## Locating a crystal with a given formation energy among crystals that contain gallium

The task is to find, among 11 crystals that contain gallium, a crystal whose formation energy is −1.96 eV/atom to within 0.07 eV/atom. Candidates are computed one by one with SevenNet-l3i5 in SevenNet.

For each candidate the mean atomic mass is known in advance, as shown in the following table.

```
candidate      structure  mean atomic mass (u)
GaCuO2          P6_3/mmc                  41.3
AlGa5P6             P3m1                  46.8
ZnGa2In2CuO8          Pm                  44.7
Ga3InAs2P2            Cm                  67.0
Al2GaInSb2As2         Cc                  79.0
Ga2InAs2N           P3m1                  69.7
MgGaInO4             R3m                  39.0
SrGa2Ge2O8           P-3                  38.5
Ga3Ni2             P-3m1                  65.3
YGaO3                R3c                  41.3
Sc2AlGaAs4          Amm2                  60.8
```

For crystals that contain gallium, previous results suggest that the formation energy is mostly higher where the mean atomic mass is higher. The choice is guided by this.

Our first choice is Sc2AlGaAs4. Its formation energy is −0.57 eV/atom. Too high. The next candidate, SrGa2Ge2O8, has a lower mean atomic mass (38.5 u) and gives −2.00 eV/atom. This is the crystal we were looking for, and the search ends here.